The aim is a volume per atom of 18.89 Å³ for Na2Mg3P2S (P4/mmm), within 0.03 Å³, by changing the biaxial strain in the (001) plane. Each setting was calculated with SevenNet-0, using SevenNet. One thing to be aware of is that the setting cannot be varied freely. Runs are possible at -2.4, -1.6, -0.8 and 0 % and at no other values.

The first run, at -2.4 %, gives 18.69 Å³. The current result is too low, and stretching a crystal usually gives it more volume. Putting those two together, the next setting to try was -0.8 %. It gave 19.09 Å³.

A linear estimate from the last two runs suggests -1.60 %. I ran the nearest available setting, -1.6 %, and got 18.90 Å³. This is close enough to the target of 18.89 Å³, and the search ends after three runs.